# Dependence of the density of ZrHf2TiS8 (P2/m) on strain along [010] under uniaxial stress

Calculations with PET-OMat-S+D3(BJ) in UPET 0.3.1 were used to find the strain along [010] under uniaxial stress at which ZrHf2TiS8 (P2/m) has a density of 4.95 g/cm³, within 0.01 g/cm³. No setting other than 0, +1.5, +3 and +4.5 % is accessible to the calculations.

The first run, at 0 %, gave 5.00 g/cm³. So far the result is too high. It is known that stretching a crystal usually lowers its density. The search therefore moves to +3 %. There the value is 4.92 g/cm³. Drawing a straight line through the last two results gives about +1.9 % for the target. The closest setting available, +1.5 %, gave 4.96 g/cm³. This lies within the tolerance of the target value. No further runs are needed.